Which of 11 crystals that contain calcium has an effective hole mass of 1.184 mₑ, within 0.040 mₑ? To answer this, LDA calculations are run in GPAW on one candidate after another.

Earlier calculations provide the band gap of each candidate, and the table below summarises them.

| candidate | structure | band gap (eV) |
|---|---|---|
| CaMgO2 | R-3m | 4.29 |
| BaCaScTaO6 | F-43m | 3.09 |
| Ca4SiBr4 | P-43m | 0.44 |
| Ca2TiSnO6 | P4/mmm | 3.06 |
| SrCaMg4Sb4 | C2/m | 0.76 |
| NaCaP | P-62m | 1.26 |
| Ba2SrCaTi4O12 | Imm2 | 1.97 |
| Ca3ZnO4 | Pm-3m | 1.24 |
| CaMgCdSb2 | P3m1 | 0.56 |
| BaCaHf2O6 | P4mm | 3.37 |
| Ca2ScTaO6 | Fm-3m | 3.12 |

Earlier results for crystals that contain calcium indicate that a larger band gap mostly goes together with a larger effective hole mass. The choice of candidates was based on this. The first candidate is CaMgCdSb2, and its effective hole mass comes out as 0.170 mₑ. Since the result lies below the target, the next candidate should have a larger band gap. This is BaCaHf2O6, with 3.37 eV, and its calculation gives 1.652 mₑ. The value exceeds the target, and the search therefore moves to a smaller band gap. For Ba2SrCaTi4O12, with a band gap of 1.97 eV, the result is 1.173 mₑ. This crystal is therefore the one that was sought, found after three runs.